# Searching among films with (110) faces for a target electron affinity

Among 10 films with (110) faces, we look for an electron affinity of 4.19 eV, within 0.10 eV. The electron affinity of each candidate is calculated in turn, with vdW-DF-cx in SIESTA. The crystal structures were relaxed beforehand with a different method, PBE.

From earlier calculations we already know the band gap of every candidate. These values are collected in the following table.

| candidate | crystal structure | film | band gap (eV) |
|---|---|---|---|
| Li2Te(110) | antifluorite | 11.5 Å | 2.97 |
| BP(110) | – | 10 Å, P at the surface | 0.52 |
| Y2Si2O7(110) | C2/m | 16.3 Å | 4.33 |
| HfGeTe4(110) | Cmc2_1 | 7.7 Å | 0.45 |
| B3AsP2(110) | – | 10 Å, As at the surface | 0.63 |
| Al2O3(110) | C2/m | 11.4 Å | 3.18 |
| SiGeO4(110) | C222_1 | 5.1 Å | 4.24 |
| AgPS3(110) | C2/m | 5.7 Å | 1.59 |
| B3P2N(110) | – | 10 Å, N at the surface | 0.73 |
| Na2HgO2(110) | I4/mmm | 7.4 Å | 1.93 |

For films with (110) faces, earlier results give a useful rule: the band gap and the electron affinity mostly move in opposite directions, so a larger band gap points to a smaller electron affinity. We let this guide the search.

The search starts at B3AsP2(110), and the electron affinity we obtain is 4.67 eV. Since we are above the target, we move to a larger band gap. The candidate is AgPS3(110) (1.59 eV), and it gives 3.96 eV. Too low. We therefore choose B3P2N(110), with a smaller band gap of 0.73 eV, and obtain 4.26 eV. This crystal meets the target of 4.19 eV within the tolerance, so it is the one we were looking for. The search took three runs.